# Locating a crystal of specified density among crystals that contain germanium

This entry seeks a crystal with a density of 5.955 g/cm³, within 0.300 g/cm³, among 12 crystals that contain germanium. Each candidate is calculated in turn with PBEsol, using VASP 6.6.1.

The candidates and their known mean atomic masses are listed here.

| candidate | structure | mean atomic mass (u) |
|---|---|---|
| HfTa2Si2Ge4 | P2 | 98.56 |
| Si3Ge4Sn | P-43m | 61.69 |
| Sr2ZrGeO6 | Fm-3m | 43.51 |
| BeGeP2 | I-42d | 35.90 |
| Fe4Si3Ge | R3 | 47.53 |
| FeGeSeS | Pmc2_1 | 59.88 |
| VCo2Ge | Heusler | 60.36 |
| ZrSiGe2 | P-4m2 | 66.14 |
| HfTi3Si2Ge2 | Fmmm | 65.44 |
| MgBeGe2P4 | I-4 | 37.81 |
| Ru8Si7Ge | Cm | 67.36 |
| Ta3Si2Ge4 | C222 | 98.84 |

In earlier results for crystals that contain germanium, those with a higher mean atomic mass have mostly shown a higher density. The search makes use of this.

1. The first calculation, for VCo2Ge, yields 8.702 g/cm³.
2. The value lies above the target, so MgBeGe2P4, whose mean atomic mass of 37.81 u is lower, is calculated next, giving 3.214 g/cm³.
3. Drawing a straight line through the two latest results gives a mean atomic mass of roughly 49.07 u. Fe4Si3Ge, with 47.53 u, is nearest among those remaining and returns 7.158 g/cm³.
4. A linear estimate from the last two results places the target near a mean atomic mass of 44.57 u. The closest remaining candidate is Sr2ZrGeO6, at 43.51 u, which yields 5.830 g/cm³.

That result is within the tolerance, and this crystal is therefore the one sought.